Searching point defects in crystals that contain selenium for a target gap between filled and empty levels

Using HISS in the unnamed plane-wave code, we work through 15 point defects in crystals that contain selenium, one at a time, in search of a gap between filled and empty levels of 1.521 eV within 0.060 eV.

The table below collects the distance to the site's neighbours of every candidate from earlier calculations.

```
candidate     crystal structure                             defect  mean distance to neighbours (Å)
MgSe                zinc blende          S-doped, cell of 54 atoms                            2.477
InCuSe2                   I-42d                             10% Sb                            2.752
Zn3Cd2Se4S                  R3m         Mg-doped, cell of 40 atoms                            2.481
Ag2HgSiSe2S2                 C2          O-doped, cell of 32 atoms                            1.575
Sc2Se3                      R-3         Hf-doped, cell of 40 atoms                            2.695
Cu3PSe4                   I-42m         As-doped, cell of 32 atoms                            2.344
CdSe                   wurtzite         Zn-doped, cell of 36 atoms                            2.485
Zn3Hg2Se5                   R3m         Cd-doped, cell of 30 atoms                            2.639
Cu2ZnSnSe4                I-42m         Pb-doped, cell of 40 atoms                            2.621
SrAgBiSe3                P2_1/m         Sn-doped, cell of 24 atoms                            2.883
CdHg2Se2S                Cmc2_1         Te-doped, cell of 36 atoms                            2.766
MgPSe3                        –  Bi-doped, sheet, cell of 40 atoms                            2.572
Bi2SeO2                  I4/mmm         As-doped, cell of 45 atoms                            1.916
CuAgHgSiSe4                 I-4         Zn-doped, cell of 32 atoms                            2.538
GaCuSe2                   I-42d         Cr-doped, cell of 32 atoms                            2.557
```

The choice follows a trend from earlier results for point defects in crystals that contain selenium: where the distance to the site's neighbours is larger, the gap between filled and empty levels is mostly smaller. We calculate Zn-doped CdSe first and obtain 1.997 eV. The value exceeds the target, so we move to Hf-doped Sc2Se3, whose distance to the site's neighbours of 2.695 Å is larger. It gives 0.834 eV. The last two results, joined by a straight line, point to a distance to the site's neighbours of about 2.571 Å. Among the candidates left, Bi-doped MgPSe3 with 2.572 Å is nearest, and its result is 1.503 eV. The value lies within the tolerance, so this is the crystal in question and no further candidates need checking.